Question: which of 13 films with (11-20) faces has an ionisation energy of 6.11 eV, within 0.10 eV? The ionisation energy is calculated with BLYP in SIESTA, one candidate at a time. Lattice parameters and atomic positions come from an earlier relaxation with PBE. The candidates and their band gap, taken from earlier calculations:

```
candidate          crystal structure    film  band gap (eV)
Na3I2Cl(11-20)                 P-3m1   6.6 Å          3.161
Li2NbBiO6(11-20)                 R-3   7.9 Å          0.887
Pb4TeSeS2(11-20)                 R3m   6.6 Å          0.752
MgAlGaO4(11-20)                  R3m   6.3 Å          2.505
YScInN3(11-20)                  P3m1  10.1 Å          1.003
B4AsPN2(11-20)                   R3m   5.9 Å          0.963
Y2Ni2BiSb(11-20)                 R3m   4.5 Å          0.487
Al2Ga3AsP4(11-20)                R3m   7.9 Å          1.411
CaZrPN(11-20)                    R3m   7.1 Å          0.833
Cd2HgSeS2(11-20)                P3m1   4.3 Å          1.923
ZnGeN2(11-20)                    R3m   8.1 Å          0.432
YAlO3(11-20)                    R-3c  10.6 Å          4.139
CdPbSeS(11-20)                   R3m  10.6 Å          1.681
```

Trend for films with (11-20) faces from earlier results: larger band gap, mostly higher ionisation energy. The search follows this trend.

Run 1: ZnGeN2(11-20), ionisation energy 5.21 eV. This is too low, so a crystal with a larger band gap is next: Al2Ga3AsP4(11-20), with a band gap of 1.411 eV. It gives 5.03 eV. The rule fails for Al2Ga3AsP4(11-20), whose result is further from the target. The band gap is not all that counts. Since the result falls short of the target, the search turns to MgAlGaO4(11-20), whose band gap is larger, at 2.505 eV. Its result is 5.90 eV. A straight line through the last two results puts the target at a band gap of about 2.769 eV. Of the remaining candidates, Na3I2Cl(11-20) comes nearest (3.161 eV). It gives 5.09 eV. Contrary to the rule, Na3I2Cl(11-20) lies further from the target than the previous candidate, so the band gap does not determine the result alone. Since the result falls short of the target, the search turns to YAlO3(11-20), whose band gap is larger, at 4.139 eV. Its result is 6.16 eV. This crystal satisfies the tolerance for the target value 6.11 eV, which ends the search after five runs.